**Searching crystals of space group P4/mmm for a target formation energy**

To find a crystal with a formation energy of -0.70 eV/atom within 0.10 eV/atom among 12 crystals of space group P4/mmm, candidates are calculated one after another with PBEsol in VASP 6.6.1. Earlier calculations give the mean nearest-neighbour distance of each candidate, listed in the table below.

| candidate | mean nearest-neighbour distance (Å) |
|---|---|
| Sr2NbInO6 | 2.1433 |
| Ti6ZnAlC2 | 2.2342 |
| TlSbTe2 | 3.2768 |
| ZrGe2SnO6 | 2.1770 |
| EuTiSO2 | 2.2056 |
| Al6Co3PtRu2 | 2.5008 |
| Ba2NbAsO6 | 2.1692 |
| La6InHgC2 | 2.7839 |
| BaTi3O6 | 2.0654 |
| RuMo | 2.7177 |
| Cs2GaTlCl6 | 2.7865 |
| Ca2MgNiO6 | 2.0057 |

For crystals of space group P4/mmm, earlier results link a larger mean nearest-neighbour distance with a higher formation energy in most cases, which indicates where to look next.

Calculation starts with BaTi3O6, whose formation energy comes out at -2.77 eV/atom. This is too low, so a crystal with a larger mean nearest-neighbour distance is next: La6InHgC2, with 2.7839 Å. It gives -0.28 eV/atom. Joining the last two points by a straight line gives about 2.6627 Å as the mean nearest-neighbour distance for the target. Among those left, RuMo at 2.7177 Å is nearest, with a result of 0.07 eV/atom. Contrary to the rule of thumb, RuMo takes the value further from the target, which shows that the mean nearest-neighbour distance alone does not decide it. The search goes on. Since the result exceeds the target, the next choice is Al6Co3PtRu2, whose mean nearest-neighbour distance of 2.5008 Å is smaller. It yields -0.68 eV/atom. This crystal is the one sought, which ends the search after four runs.